## Search among tellurium-doped crystals for a target substitution energy

Among 11 tellurium-doped crystals, one with a substitution energy of -0.29 eV, within 0.07 eV, was sought. Each candidate was calculated in turn with MACE-MPA-0 in MACE.

Before the search, the change in volume per atom of each candidate was already known from earlier calculations:

| candidate | crystal structure | defect | change in volume (%) |
|---|---|---|---|
| AlGaInSb3 | Pmm2 | Te-doped, cell of 24 atoms | -0.01 |
| Ga4SbAs2P | R3m | Te-doped, cell of 32 atoms | 0.24 |
| NaBr | rock salt | Te-doped, cell of 32 atoms | 4.20 |
| In3SbP2 | P3m1 | Te-doped, +2% biaxial strain in the (0001) plane, cell of 24 atoms | 0.35 |
| Cd2SeS | P3m1 | Te-doped, cell of 36 atoms | 1.15 |
| Al2AsP | P3m1 | Te-doped, cell of 36 atoms | 0.75 |
| ThSeO | P4/nmm | Te-doped, cell of 24 atoms | 1.74 |
| ZnIn2SnAs4 | I-42m | Te-doped, cell of 32 atoms | 1.48 |
| CaCdBiF | P4/nmm | Te-doped, cell of 32 atoms | -0.26 |
| RbYSO | Pmm2 | Te-doped, cell of 32 atoms | 3.04 |
| Ca3Hg3As2P | P3 | Te-doped, cell of 27 atoms | 3.73 |

For tellurium-doped crystals, earlier results indicated that the substitution energy is mostly higher where the change in volume per atom is larger. This was used to pick candidates.

1. The search started from Te-doped NaBr, which gave 2.91 eV.
2. This was too high, so a crystal with a smaller change in volume per atom came next: Te-doped CaCdBiF, with a change in volume per atom of -0.26 %. It gave -0.84 eV.
3. The straight line through the two latest results met the target at a change in volume per atom of about 0.39 %, and Te-doped In3SbP2, at 0.35 %, was the nearest candidate left. It gave -0.32 eV.

The search ended here, since this crystal was the one being looked for.